## Screening crystals that contain aluminium by band gap

We look for a band gap of 2.192 eV, within 0.100 eV, among 11 crystals that contain aluminium. One crystal is calculated at a time. The method is HSE06+D4, and the program is the unnamed code. The crystal structures were relaxed with PBE before these calculations.

For every candidate, the mean atomic mass is already available. The list follows.

\begin{tabular}{lr}
\hline
candidate & mean atomic mass (u) \\
\hline
Al2AsP (Cm) & 40.0 \\
Be2Al3GaO8 (Pm) & 21.2 \\
AlGaIn2O6 (Cm) & 42.2 \\
MgAlInO4 (R3m) & 32.9 \\
AlCuSeS (R3m) & 50.4 \\
BeAl2O4 (P2\_1/m) & 18.1 \\
AlN (wurtzite) & 20.5 \\
BeAlGaO4 (P2\_1/m) & 24.2 \\
Al3As2P (Imm2) & 43.6 \\
AlInCu2O4 (P-3m1) & 41.6 \\
Be2AlGa3O8 (Pm) & 27.3 \\
\hline
\end{tabular}

For crystals that contain aluminium, earlier data link mean atomic mass and band gap in opposite directions. A higher mean atomic mass mostly comes with a smaller band gap. The search follows this link. First, Be2Al3GaO8 is calculated. It gives 5.540 eV. The value is too high. The next crystal, AlGaIn2O6, has a higher mean atomic mass of 42.2 u. The result is 3.017 eV. By a straight line through the last two results, the target lies near a mean atomic mass of 49.1 u. The next candidate is AlCuSeS, with 50.4 u. It gives 1.175 eV. A linear estimate from the last two results points to a mean atomic mass near 45.9 u. The closest remaining candidate is Al3As2P (43.6 u). Its result is 2.128 eV. This crystal meets the target. No further candidates were checked.